Among 9 crystals that contain indium, one with a Young's modulus of 60.9 GPa is sought. The tolerance is 3.0 GPa. Candidates are calculated one after the other with PET-OMAD-S+D3(BJ) in UPET 0.3.1.

Earlier calculations give the formation energy of each candidate. The table lists them.

```
candidate            formation energy (eV/atom)
Al2InSbAs2 (I-4m2)                        −0.16
YScInN3 (Imm2)                            −1.35
GaInSb2 (F-43m)                           −0.01
GaIn2AsN2 (Imm2)                          −0.12
AlGaIn3As5 (Cm)                           −0.19
Al3InAs2N2 (C2)                           −0.59
Al2In4B2Sb3As5 (Pm)                        0.08
Al4InP5 (R3m)                             −0.42
Al2GaInSb4 (P1)                           −0.02
```

The candidates are crystals that contain indium. For such crystals that contain indium, earlier results link a higher formation energy with a lower Young's modulus in most cases. The choice relies on this link. The first candidate is AlGaIn3As5. Its Young's modulus comes out at 72.7 GPa. The result is too high. Next comes GaIn2AsN2, with a higher formation energy of −0.12 eV/atom. Its value is 114.2 GPa. With GaIn2AsN2, the result drifted away from the target. So the formation energy is only a rough guide. The search goes on. To bring the value down, the next candidate is GaInSb2, with a higher formation energy of −0.01 eV/atom. It gives 60.1 GPa. The match is found. The search ends here, after three runs.